Dependence of the ionisation energy of BaF2 (Pnma) on thickness of a film with (001) faces

The aim is to find the thickness of a film with (001) faces at which the ionisation energy of BaF2 (Pnma) reaches 7.68 eV, within 0.04 eV. This is determined by calculations with PBE in GPAW. No settings other than 4, 8, 12 and 16 Å are accessible in the calculations.

The search was started at 16 Å, where a value of 6.79 eV was obtained. The first run was made at the extreme end of the available settings, and its result was too low. Only settings on one side therefore remain, and 8 Å was taken next. It gave 6.95 eV. The step was too small. A run further along, at 4 Å, resulted in 7.66 eV. The target of 7.68 eV is thereby met within the tolerance, and the search was stopped.